The aim here is to find the biaxial strain in the (001) plane at which GaAs (zinc blende) has a mean nearest-neighbour distance of 2.485 Å, give or take 0.002 Å, using calculations with GFN1-xTB in tblite 0.8.0. The choice is limited, as the calculations can be carried out only at -2, -1, 0, +1 and +2 %.

At 0 %, the starting point, the result is 2.501 Å. So far the value is too high. Since stretching a crystal usually moves its atoms apart, the next setting to try is −1 %, which gives 2.493 Å. Drawing a straight line through the two most recent results puts the target near −2.0 %. We run at −2 %, the closest setting on offer, and get 2.484 Å. The result is within the tolerance, so the search finishes after three runs.